## Finding the pressure that gives K2NaAsCl6 (Fm-3m) the volume per atom we want

Suppose we want the volume per atom of K2NaAsCl6 (Fm-3m) to be 27.0 Å³, give or take 0.2 Å³. What pressure is needed? Calculations with PBEsol, using GPAW, will tell us. You cannot pick any setting you like, though. A run can be carried out at 0, 1, 2 and 4 GPa only.

We begin at 1 GPa, which gives 25.9 Å³.

So far the value is too low. Since pressure lowers the volume per atom, the next setting to try is 0 GPa, which gives 26.9 Å³.

This is within the tolerance, so the search ends here.